Which strain along [0001] under uniaxial stress brings the effective hole mass of TaAgO3 (R-3c) to 1.833 mₑ, within 0.020 mₑ? revTPSS calculations in VASP 6.6.1 give the answer. Runs are possible only at -1.5, -0.75, 0, +0.75 and +1.5 %.

The first run, at 0 %, gives 1.731 mₑ. That is too low, and one run does not show which way to go, so a second run follows at +1.5 %: 1.581 mₑ.

Drawing a straight line through the last two results puts the target near -1.02 %. The closest available setting is -0.75 %, which gives 1.837 mₑ. That is close enough to the target of 1.833 mₑ, and the search stops after three runs.